### Finding the biaxial strain in the (001) plane that gives Sr2HfMnO6 (P4/mmm) a chosen density

For Sr2HfMnO6 (P4/mmm), the density depends on the biaxial strain in the (001) plane. We look for the setting that gives 6.286 g/cm³, within 0.020 g/cm³, using PET-OMat-S in UPET. Not every setting can be computed. The runs are limited to -2.4, -1.2, 0, +1.2 and +2.4 %.

We start at 0 %. The result is 6.416 g/cm³.

Here the result is too high. Since stretching a crystal usually lowers its density, we can tell where to look rather than guess. The next run uses +1.2 %, and it yields 6.296 g/cm³. This is within the tolerance of the target, so the search ends after two runs.